## Which pressure gives NbW (Cmmm) the wanted lattice parameter a

This search finds the pressure that gives NbW (Cmmm) a lattice parameter a of 3.2123 Å, within 0.0030 Å. Each run is a PET-OMat-S calculation in UPET 0.3.1. The accessible settings are limited to 0, 3, 6, 9 and 12 GPa.

The search starts at 12 GPa, which gives 3.1862 Å.

So far the result is too low. Because pressure usually shortens the lattice parameters, the search moves to 6 GPa. The result there is 3.2105 Å.

This is within the tolerance, so the search ends.